Adjusting biaxial strain in the (10-10) plane to reach a chosen mean nearest-neighbour distance in Zn2CdHgS4 (P3m1)

Goal: a mean nearest-neighbour distance of 2.401 Å (tolerance 0.001 Å) for Zn2CdHgS4 (P3m1), by adjusting the biaxial strain in the (10-10) plane. Method: Stillinger-Weber in LAMMPS. In this setup, runs are possible only at -1, 0, +1 and +2 %.

I began with a run at 0 %, which gave 2.386 Å. The last value was too low. Because stretching a crystal usually moves its atoms apart, I chose +2 % for the next run, and it gave 2.401 Å. The result lies within the tolerance of the target, so no further runs are needed.